Finding the biaxial strain in the (11-20) plane that gives CdZnS2 (P3m1) the wanted volume per atom

The goal is a volume per atom of 23.05 Å³, within 0.03 Å³, for CdZnS2 (P3m1). The setting to adjust is the biaxial strain in the (11-20) plane, and each run uses PBE in CP2K 2026.2. For this exercise, the available settings are limited to -3, -2, -1 and 0 %.

We start at 0 % and obtain 23.28 Å³. So far the result is too high, and it is known that stretching a crystal usually gives it more volume. The search therefore continues with -1 % and obtains 23.05 Å³. Since this is within the tolerance, no further runs are needed. In total the search took two runs.